### Adjusting share of Ni replaced by Pt to reach a given volume per atom in MnFeNi6 (Fm-3m)

Goal: a volume per atom of 15.055 Å³ for MnFeNi6 (Fm-3m), within 0.200 Å³, set by share of Ni replaced by Pt. All runs are PET-OMat-S calculations in UPET. The available settings are limited to 0, 33.3, 66.7, 83.3 and 100 %. No other values can be run.

At 33.3 %, the result is 12.519 Å³. The value is below target. To find the direction, the next run is at 83.3 %: 14.454 Å³. A straight line through the last two runs reaches the target near 99 %. The nearest available setting, 100 %, gives 15.024 Å³. With this result inside the tolerance, the search ends. It took three runs.